Sought: the share of N replaced by B at which TaNb3N4 (Fmm2) has a lattice parameter a of 5.7457 Å, within 0.0001 Å. Calculations with MACE-MPA-0 in MACE. Calculations can be run at 0, 8.33, 12.5 and 25 % and at no other settings.

The first run, at 0 %, gives 5.7370 Å. The first run used the extreme setting, and its value was too low, so only settings on one side remain. Next is 8.33 %, giving 5.7455 Å. Correct direction but too small a step. Run at 25 % gives 5.7633 Å. Since the target falls between the runs at 8.33 % and 25 %, 12.5 % is next. It gives 5.7457 Å. That matches 5.7457 Å within tolerance, and the search stops here, after four runs.